Search among crystals that contain cobalt for a given mean nearest-neighbour distance

Goal: find one of 10 crystals that contain cobalt with a mean nearest-neighbour distance of 2.111 Å, within 0.010 Å. Candidates are calculated one by one with PBE in GPAW 26.7.0.

Candidates and their known mean atomic mass:

<table>
<tr><th>candidate</th><th>structure</th><th>mean atomic mass (u)</th></tr>
<tr><td>CoO</td><td>R-3m</td><td>37</td></tr>
<tr><td>Al3FeCo4</td><td>Im-3m</td><td>47</td></tr>
<tr><td>CoHgPb4</td><td>I422</td><td>181</td></tr>
<tr><td>La2HfCoO6</td><td>Fm-3m</td><td>61</td></tr>
<tr><td>CoNiSi4</td><td>P4/mmm</td><td>38</td></tr>
<tr><td>Co2NiPd</td><td>Pmm2</td><td>71</td></tr>
<tr><td>TaCoSi2Ge2</td><td>R3m</td><td>74</td></tr>
<tr><td>TaCo6Ge6</td><td>P6/mmm</td><td>75</td></tr>
<tr><td>CoNiRuSi6</td><td>P3m1</td><td>43</td></tr>
<tr><td>FeCo</td><td>Cmmm</td><td>57</td></tr>
</table>

In earlier results for crystals that contain cobalt, the mean atomic mass and the mean nearest-neighbour distance mostly rise together. A higher mean atomic mass points to a larger mean nearest-neighbour distance. This guides the search. We start with CoHgPb4. It gives 3.031 Å. The result is above the target. Next is CoO, whose mean atomic mass is lower, at 37 u. It gives 2.110 Å. The search is complete. This is the crystal it was looking for.